Among 16 crystals that contain lead, which one has a band gap of 2.28 eV to within 0.10 eV? I find out by calculating candidates one by one with HSE06@PBE, in GPAW 26.7.0. The structures used here had been relaxed beforehand with LDA, not with the method of the calculations themselves.

Each candidate's mean atomic mass is given below. These values are known before the search starts.

| candidate | structure | mean atomic mass (u) |
|---|---|---|
| KLiPb2Cl6 | P4/mmm | 67.31 |
| Pb2SeS | R-3m | 131.36 |
| CsPb2Cl5 | I4/mcm | 90.57 |
| Pb3TeSeS | P3m1 | 143.37 |
| TaInPb2O6 | P4/mmm | 80.62 |
| ZrHfPb2O6 | P4/mmm | 78.01 |
| MgPbS2 | R3m | 73.91 |
| RbLiPb2Cl6 | P4/mmm | 71.95 |
| Mg4PbSe5 | Imm2 | 69.93 |
| NbAlPb2O6 | P4/mmm | 63.03 |
| Zr2SnPbO6 | Pmm2 | 60.44 |
| CsLiPb2Cl6 | P4/mmm | 76.70 |
| HgPbS2 | R3m | 117.98 |
| CdPbSe2 | R3m | 119.39 |
| SiSnPbO6 | P2 | 50.00 |
| Cs2SnPbI6 | P4/m | 135.31 |

In earlier results for crystals that contain lead, crystals with a higher mean atomic mass mostly had a smaller band gap. I rely on this when picking the next candidate. KLiPb2Cl6 comes first and gives 2.03 eV. Since the result lies below the target, I choose a candidate with a lower mean atomic mass. It is Zr2SnPbO6 (60.44 u), and the result is 2.39 eV. Drawing a straight line through the two latest results, I expect the target at a mean atomic mass of roughly 62.54 u. Among those left, NbAlPb2O6, at 63.03 u, is nearest, and I obtain 2.28 eV. This crystal fits 2.28 eV, and it ends the search after three runs.